Which of 9 crystals that contain gallium has an estimated Vickers hardness of 19.28 GPa within 0.60 GPa is determined by PET-OMat-S calculations in UPET, one candidate at a time. From earlier calculations, the candidates have the following bulk moduli.

```
candidate     structure  bulk modulus (GPa)
GaIn2AsP2            Cc               58.46
AlGaInSb3          Imm2               42.21
Al4GaB7N12         P3m1              255.82
Al4Ga4Sb5As3       P3m1               50.07
GaAlN2            P-4m2              180.19
GaIn2N3              Cm              132.08
Al2Ga2SbAs2P       Ama2               61.17
GaIn2As2P          P3m1               54.07
AlGaInSb3            Cc               43.33
```

For crystals that contain gallium, earlier results show bulk moduli and estimated Vickers hardnesses rising together in most cases, and the choice of candidates follows this. The estimated Vickers hardness of AlGaInSb3 (Imm2), the first candidate, comes out as 3.48 GPa. To raise the result, Al4GaB7N12 is chosen for its higher bulk modulus of 255.82 GPa. It gives 24.74 GPa. A linear estimate from the last two results gives a bulk modulus of about 200.96 GPa. The closest remaining candidate, GaAlN2 at 180.19 GPa, yields 17.40 GPa. After three runs, the search ends without a match. The results so far and the rule guiding the search place the wanted bulk modulus between 180.19 GPa and 255.82 GPa, and no untried candidate falls in that range. The closest result was that of GaAlN2, at 17.40 GPa.